The density of states near the Fermi level of W5Mo (C2/m) as a function of the thickness of a film with (100) faces

At which thickness of a film with (100) faces does the density of states near the Fermi level of W5Mo (C2/m) reach 1.49 states/eV per atom, within 0.04 states/eV per atom? We answer this with a series of r2SCAN calculations in VASP. Only the settings 4.7, 9.5, 14.2 and 18.9 Å were available for the calculations, and any answer must be drawn from them.

We begin at 9.5 Å, which yields 0.85 states/eV per atom. Since the value is too low and one point gives no direction, we try 4.7 Å next, which yields 1.47 states/eV per atom. This meets the target of 1.49 states/eV per atom within the tolerance, and the search stops.